This search finds the pressure that brings the mean nearest-neighbour distance of SrFeNO2 (P4/mmm) to 2.007 Å, with a tolerance of 0.001 Å. All runs were done with PBEsol in VASP. Keep in mind that the calculations are available at 0, 2.5, 5 and 7.5 GPa and at no other settings.

A first calculation at 0 GPa returns 2.026 Å.

At this point the result is too high. It is known that pressure usually brings the atoms closer together. Following that, the next run uses 5 GPa, and the value there is 2.008 Å.

This is acceptably close to the target of 2.007 Å, so the search is complete.